This page tracks a search among 12 crystals that contain hafnium. The goal is a minimum direct gap of 2.2 eV, give or take 0.2 eV. Candidates are calculated one by one with revPBE in SIESTA 5.4.2. Structure relaxation was done separately, with PBEsol. For all candidates, the mean atomic mass is known in advance:

| candidate | structure | mean atomic mass (u) |
|---|---|---|
| HfSiO4 | I4_1/amd | 45.10 |
| HfTiO4 | P2_12_12 | 48.39 |
| HfTi3O8 | Cm | 37.51 |
| Zr3HfO8 | Pmm2 | 48.35 |
| Zr3HfO8 | P4/mmm | 48.35 |
| Hf3GeO8 | P-4m2 | 61.34 |
| BaCaHf2O6 | P4/mmm | 63.04 |
| HfSi2O6 | C222 | 36.74 |
| Hf3SnO8 | P-4m2 | 65.18 |
| HfSiO4 | P4/nbm | 45.10 |
| Hf4Se3S5 | Cm | 92.60 |
| BaHf2SnO6 | P4/mmm | 70.90 |

For crystals that contain hafnium, earlier results link mean atomic mass and minimum direct gap. As the mean atomic mass rises, the minimum direct gap usually falls. The choice follows that link. For HfSiO4 (P4/nbm), the first candidate, we get 4.2 eV. Since the value is too high, we look for a higher mean atomic mass. BaCaHf2O6 has 63.04 u. It gives 4.0 eV. Above target. The next choice is BaHf2SnO6, with a higher mean atomic mass of 70.90 u. Its result is 3.2 eV. Too high. We move to a higher mean atomic mass and try Hf4Se3S5 (92.60 u). The result is 0.2 eV. The search has stopped without a match. Going by the results so far and the search rule, the wanted crystal should have a mean atomic mass between 70.90 u and 92.60 u. None of the untried candidates falls in that range. The closest result was BaHf2SnO6's, at 3.2 eV.